The question is at which pressure the minimum direct gap of MgTe (wurtzite) comes to 2.54 eV, within 0.03 eV. The runs use PBE in VASP 6.6.1. The available settings are 0, 1.5, 3 and 6 GPa. No other setting can be run.

Start at 0 GPa. The run gives 2.37 eV.

The value from the first run is too low. That run used an extreme setting, so only one direction is left. We take 3 GPa next. The result is 2.71 eV.

From the last two runs, a straight line puts the target at about 1.5 GPa. At 1.5 GPa, the closest setting, the run gives 2.55 eV.

This is close enough. The search stops.